Search among films with (11-20) faces for a target surface energy

This section records a search among 8 films with (11-20) faces for one with a surface energy of 2.399 J/m², within 0.050 J/m². Each candidate was calculated in turn with PET-OMAD-S in UPET. The following table shows, for every candidate, the mean nearest-neighbour distance known from earlier calculations.

| candidate | crystal structure | film | mean nearest-neighbour distance (Å) |
|---|---|---|---|
| ZnS(11-20) | R3m | 7.7 Å | 2.261 |
| GaInBiAs(11-20) | R3m | 8.8 Å | 2.568 |
| ZrSiC2(11-20) | P3m1 | 8.3 Å | 1.976 |
| MgBe2As2(11-20) | P-3m1 | 7.5 Å | 2.322 |
| MgSnN2(11-20) | P3m1 | 5.1 Å | 2.004 |
| MoSi3C4(11-20) | P3m1 | 4.7 Å | 1.833 |
| Ga2Te3(11-20) | R-3m | 8.1 Å | 2.619 |
| Zn4CdSe5(11-20) | R3m | 4.0 Å | 2.386 |

For films with (11-20) faces, earlier results indicate that a larger mean nearest-neighbour distance mostly goes with a smaller value of surface energy, and I chose the candidates with this in mind.

For the first candidate, ZrSiC2(11-20), the surface energy is 1.168 J/m². Too low, so I looked for a smaller mean nearest-neighbour distance and took MoSi3C4(11-20) (1.833 Å). The result is 2.373 J/m². This is the crystal sought, with a value that matches 2.399 J/m² within the tolerance.